This search looks for the strain along [1-100] under uniaxial stress that brings the volume per atom of Si5Ge3PbC3 (P3m1) to 16.88 Å³ within 0.01 Å³. All runs use PBEsol in GPAW 26.7.0. For now, the runs are limited to the settings 0, +0.75, +1.5 and +2.25 %.

The first run, at 0 %, gives 16.78 Å³. The value so far is too low. Because stretching a crystal usually gives it more volume, the next run uses +1.5 %, which gives 16.92 Å³. The linear estimate through the last two points is about +1.07 %. At +0.75 %, the nearest setting available, the result is 16.85 Å³. The search ends without a setting that meets the tolerance. Results for the neighbouring settings +0.75 % and +1.5 % bracket 16.88 Å³, yet both miss it. Closest is +0.75 %, with 16.85 Å³, and linear interpolation places the target near +1.07 %.

Listed here, in the order they were made, are all the runs covered in this report.

```
strain (%)  volume per atom (Å³)
0                          16.78
1.5                        16.92
0.75                       16.85
```